Objective: one of 11 crystals that contain calcium with a bulk modulus of 41.07 GPa, to within 5.00 GPa. Method: PBE in the unnamed code, one candidate per run. Earlier calculations give the formation energy of each candidate:

| candidate | structure | formation energy (eV/atom) |
|---|---|---|
| CaTiSeO2 | P3m1 | -2.432 |
| SrCaNCl | R3m | -1.491 |
| Ca3Mg3N4 | P2/m | -0.661 |
| CaHfAl2O6 | P4/mmm | -2.868 |
| CaMgGe | half-Heusler | -0.498 |
| CaBe3O4 | I-42m | -2.501 |
| CaHf2PbO6 | P4/mmm | -2.822 |
| Ca2NbBiO6 | Amm2 | -2.423 |
| BaCa3Zn2N4 | Amm2 | -0.544 |
| SrCa3Hg2Sn2 | P-4m2 | -0.661 |
| CaEu | WC type | 0.004 |

For crystals that contain calcium, a lower bulk modulus is mostly found together with a higher formation energy, according to earlier results. Candidates are chosen accordingly.

1. For SrCaNCl, the first candidate, the calculated bulk modulus is 52.29 GPa.
2. The next candidate, Ca3Mg3N4, has a higher formation energy of -0.661 eV/atom, chosen because the last result was too high. Its result is 75.52 GPa.
3. Ca3Mg3N4 departs from the assumed trend, so factors other than formation energy also contribute. The search continues. The next candidate, CaEu, has a higher formation energy of 0.004 eV/atom, chosen because the last result was too high. Its result is 15.07 GPa.
4. Assuming a straight line through the last two results, the target lies at a formation energy of about -0.282 eV/atom. CaMgGe (-0.498 eV/atom) is closest and yields 41.08 GPa.

This is the crystal that was sought, and the search ends.